# Searching among crystals that contain lead for a given mean nearest-neighbour distance

Here we search 14 crystals that contain lead for a mean nearest-neighbour distance of 2.85 Å, allowing 0.03 Å either way. Every calculation is a PBE run in VASP 6.6.1, made for one candidate before moving on. The known mean atomic masses of the candidates are these.

```
candidate   structure  mean atomic mass (u)
Ba4PbO5        I4/mmm                    84
Cr3Fe3Pb2       P-6m2                    92
Zn5Pb             R32                    89
CdPbS2           P3m1                    96
SiGePb4        P4/mmm                   155
MgCdPb2O6          R3                    65
PdPb2          I4/mcm                   174
ZrHfPb2O6       Fm-3m                    78
Al4InPb          P2/m                    72
MgPb2Br6        P-3m1                   102
NaPb2Se6I       Fm-3m                   104
Mg2ZnPbTe4        R3m                   104
TiSiPb2O6      P4/mmm                    59
TlPt5Pb        P4/mmm                   198
```

Previous results for crystals that contain lead suggest that a higher mean atomic mass generally accompanies a larger mean nearest-neighbour distance. The choice of candidate is guided by this.

For the first candidate, Zn5Pb, we obtain a mean nearest-neighbour distance of 2.70 Å. To bring the value up, we move to NaPb2Se6I, whose mean atomic mass of 104 u is higher. Its result is 2.87 Å. NaPb2Se6I meets the target with 2.87 Å, after two runs.